Which of the aluminium vacancies comes closest to a target defect formation energy

The question is which of 9 aluminium vacancies has a defect formation energy of 3.515 eV, within 0.300 eV. The defect formation energy is calculated with PBEsol in the unnamed code, one candidate at a time. For each candidate, the outward shift of the neighbours is available from earlier calculations:

<table>
<tr><th>candidate</th><th>crystal structure</th><th>defect</th><th>mean outward shift of neighbours (Å)</th></tr>
<tr><td>Al3CoRu2</td><td>Cmmm</td><td>Al vacancy (14-fold site), cell of 23 atoms</td><td>−0.027</td></tr>
<tr><td>ScZnAlO4</td><td>R3m</td><td>Al vacancy, cell of 27 atoms</td><td>0.260</td></tr>
<tr><td>Ti5AlSb2</td><td>I4/mcm</td><td>Al vacancy, cell of 31 atoms</td><td>−0.026</td></tr>
<tr><td>Al5Co4Pt</td><td>P4/mmm</td><td>Al vacancy (site 1 of 3), cell of 39 atoms</td><td>−0.053</td></tr>
<tr><td>Al2In3As5</td><td>R3m</td><td>Al vacancy (site 2 of 2), cell of 39 atoms</td><td>−0.550</td></tr>
<tr><td>AlCuAg</td><td>Imm2</td><td>Al vacancy, cell of 26 atoms</td><td>−0.074</td></tr>
<tr><td>Al2Cd3SnO8</td><td>Cm</td><td>Al vacancy (site 2 of 2), cell of 27 atoms</td><td>0.218</td></tr>
<tr><td>Al6CoRh2Ru3</td><td>Cmmm</td><td>Al vacancy (14-fold site), cell of 35 atoms</td><td>−0.026</td></tr>
<tr><td>Ti3Ta3Al2C4</td><td>P3m1</td><td>Al vacancy (next to 6 Al and 6 Ti), cell of 47 atoms</td><td>−0.006</td></tr>
</table>

To pick the next candidate, it helps that earlier results for aluminium vacancies show the defect formation energy mostly rising with the outward shift of the neighbours: a larger outward shift of the neighbours tends to mean a higher defect formation energy.

I began with the Al vacancy in Al6CoRh2Ru3 and got a defect formation energy of 4.289 eV.

Since the result is above the target, I picked the Al vacancy in AlCuAg, with a smaller outward shift of the neighbours of −0.074 Å, and got 1.316 eV.

Too low. Moving to a larger outward shift of the neighbours, the next candidate is the Al vacancy in Al3CoRu2 at −0.027 Å, giving 4.473 eV.

That is too high, so a crystal with a smaller outward shift of the neighbours comes next: the Al vacancy in Al5Co4Pt, whose outward shift of the neighbours is −0.053 Å. It gives 3.610 eV.

This crystal matches 3.515 eV within tolerance, which ends the search.